Calculations with PBEsol in Quantum ESPRESSO are carried out at several settings of strain along [010] under uniaxial stress in order to determine where the volume per atom of ReW3 (Immm) reaches 15.513 Å³, within 0.009 Å³. Runs can be carried out at -1.6, -0.8, 0, +0.8 and +1.6 % only.

The first run, at -0.8 %, gives 15.364 Å³. With the value too low, the relation that stretching a crystal usually gives it more volume determines the side on which to continue. The run at +0.8 % returns 15.457 Å³. On a linear estimate from the last two runs, the target lies near +1.76 %. The closest setting available is +1.6 %, and the result there is 15.508 Å³. This result is within the tolerance, and the search ends after three runs.